# Finding a target density among crystals that contain nickel

You wanted to know which of the 15 crystals that contain nickel has a density of 4.5 g/cm³, within 0.2 g/cm³. Since the density has to be calculated for one candidate at a time, I ran them one after another with rVV10 in VASP 6.6.1.

I started from the known mean atomic mass of each candidate, listed in the table below.

| candidate | structure | mean atomic mass (u) |
|---|---|---|
| Al4Ni3Ag | P4/mmm | 48.98 |
| CoNi2Si6 | P-3m1 | 38.31 |
| CdNiSb3 | I4mm | 107.28 |
| Ta2Al3Ni | R-3m | 83.59 |
| MnCoNiGe | F-43m | 61.30 |
| FeCoNi2B2 | Fmm2 | 42.30 |
| NiBN2 | P-6m2 | 24.38 |
| V3Ni | Pm-3n | 52.88 |
| Al2Ni | P2_1/m | 37.55 |
| NiH2O2 | P-3m1 | 18.54 |
| CoNi2PtB2 | Fmm2 | 65.50 |
| MnCoNiSn | F-43m | 72.82 |
| Al4Ni3Ru | P4/mmm | 48.13 |
| HfNiPbO4 | I4mm | 72.63 |
| NiH2O2 | C2/m | 18.54 |

Since earlier results for crystals that contain nickel show that a higher mean atomic mass mostly comes with a higher density, I let this guide the choice.

The first candidate was Al4Ni3Ag, with a density of 6.1 g/cm³. Since the result was above the target, I moved to Al2Ni, with a lower mean atomic mass of 37.55 u, and got 4.5 g/cm³. That matches 4.5 g/cm³, so this crystal is the one the search was after.